# How the biaxial strain in the (001) plane sets the volume per atom of BeAg2SnSe4 (I-42m)

Here we want to know what biaxial strain in the (001) plane brings the volume per atom of BeAg2SnSe4 (I-42m) to 24.00 Å³, within a tolerance of 0.03 Å³. Each step is a calculation with PBEsol using VASP. Before you choose, check which settings are available. The calculations exist only for -1, 0, +1 and +2 %.

Our first try is at 0 %, and it gives 23.82 Å³.

So far the value is too low. Since stretching a crystal usually gives it more volume, the next setting should lie on the side this points to, so we try +2 %. It gives 24.18 Å³.

Using a straight line through the two latest results, the estimate is about +1.0 %. The closest setting we can use is +1 %, and it yields 24.01 Å³.

Since this lies within the tolerance, no further runs are needed.

All of the runs discussed so far are collected in the following table, from first to last.

| strain (%) | volume per atom (Å³) |
|---|---|
| 0 | 23.82 |
| 2 | 24.18 |
| 1 | 24.01 |